## Finding the share of W replaced by Mo at which NbW3Se8 (Pmm2) reaches a target density

The goal is a density of 6.7 g/cm³ for NbW3Se8 (Pmm2), within 0.1 g/cm³, by adjusting the share of W replaced by Mo. The runs below were done with r2SCAN+D3(BJ) in the unnamed code. Runs can be set up at 0, 33.3, 66.7 and 100 %, but not at any setting other than these.

A first run at 0 % comes out at 8.5 g/cm³. The first run used a setting at one end of the range, and its value came out too high. That leaves only the settings on one side, so the next run uses 66.7 %. It gives 7.3 g/cm³. The direction was right, but the step was too short. At 100 % the result is 6.7 g/cm³. That falls within the tolerance around the target, which ends the search.